The goal is to find, among 11 crystals of space group P3m1, one with a Young's modulus of 232.07 GPa to within 7.00 GPa. We compute the Young's modulus candidate by candidate, using SevenNet-l3i5 in SevenNet.

Earlier calculations have the formation energy for all the candidates, listed below.

| candidate | formation energy (eV/atom) |
|---|---|
| Si7Sn9 | 0.18 |
| Al2Ga4P3N3 | -0.35 |
| MnCd4S5 | -0.63 |
| CuAgSn3 | 0.08 |
| In3SbAsP | -0.16 |
| Al3SbAsP | -0.39 |
| Ti3Ta3Al2C4 | -0.75 |
| HfTiVN3 | -1.48 |
| NiCu2AuSn4 | -0.12 |
| Si3GeSn2 | 0.13 |
| Ga3SbAsP | -0.26 |

Here is what guides the choice: among crystals of space group P3m1, a higher formation energy mostly goes with a lower Young's modulus, going by earlier results.

1. Our first calculation is for MnCd4S5, which comes to 39.17 GPa.
2. The result lies below the target. The next candidate therefore has a lower formation energy, namely HfTiVN3 at -1.48 eV/atom, and gives 234.54 GPa.

This is the crystal that meets 232.07 GPa, and we stop.